## Lattice parameter a of AlAs (zinc blende) as a function of pressure

Search over pressure for AlAs (zinc blende). Goal: lattice parameter a = 5.443 Å within 0.007 Å. Runs: GFN1-xTB, tblite. Runs are available only at 0, 1.5, 3, 4.5 and 6 GPa.

Run 1, at 3 GPa: 5.505 Å.
The result is too high, and pressure usually shortens the lattice parameters. That points to 6 GPa, which was run next and gives 5.445 Å.
That meets the tolerance. No further runs needed.